### Searching films that contain oxygen for the desired ionisation energy

Which of 11 films that contain oxygen has an ionisation energy of 6.508 eV, within 0.070 eV? The candidates were calculated one at a time with PBE in VASP to answer this.

The following table gathers the mean nearest-neighbour distance of the candidates, taken from earlier calculations.

```
candidate,crystal structure,film,mean nearest-neighbour distance (Å)
NbGaO4(100),Cmmm,6.5 Å,1.86
PbCO3(010),Pnma,5.2 Å,1.51
Al2O3(10-11),R-3c,4.0 Å,1.74
LuYV2O8(100),I-4m2,7.1 Å,1.80
MgSnO3(0001),R-3,14.3 Å,2.03
ZrTiO4(100),C2/m,10.3 Å,1.98
Na2La2Sb2O(100),Imm2,4.7 Å,2.66
TaNbO5(100),Pmn2_1,7.7 Å,1.87
ZrSiO4(110),I4_1/amd,7.1 Å,1.73
AlGaAg2O4(11-20),P-3m1,6.0 Å,1.91
YTaO4(100),I-4m2,4.0 Å,1.97
```

For films that contain oxygen, previous results indicate that the ionisation energy is mostly lower when the mean nearest-neighbour distance is larger, and the search made use of this.

1. The first candidate is Na2La2Sb2O(100), whose ionisation energy comes out as 3.235 eV.
2. Being too low, the result leads to AlGaAg2O4(11-20), a candidate with a smaller mean nearest-neighbour distance of 1.91 Å. Its calculation gives 5.664 eV.
3. The two most recent results, joined by a straight line, point to a mean nearest-neighbour distance near 1.65 Å, and ZrSiO4(110), with 1.73 Å the closest of those left, gives 7.756 eV.
4. A linear estimate based on the last two results suggests a mean nearest-neighbour distance of about 1.84 Å. The nearest remaining candidate is NbGaO4(100), at 1.86 Å, with a result of 7.463 eV.
5. To bring the value down, the search moves to a larger mean nearest-neighbour distance and takes TaNbO5(100) (1.87 Å), which gives 6.515 eV.

The value is close enough to 6.508 eV to identify this crystal as the one sought, after five runs.